The search determines the share of Sn replaced by Ge at which the effective hole mass of MgSn3O4 (Amm2) reaches 1.415 mₑ to within 0.030 mₑ, using rVV10 calculations in the unnamed code. The computed data cover only the settings 0, 33.3, 66.7 and 100 %.

A first calculation at 100 % yields 1.651 mₑ. A value above the target at the outermost setting leaves settings on one side only. The next, 66.7 %, yields 1.396 mₑ. As this lies within the tolerance, no further runs are needed. The search took two runs. Interpolation between the runs places the exact value of 1.415 mₑ at about 69.2 %.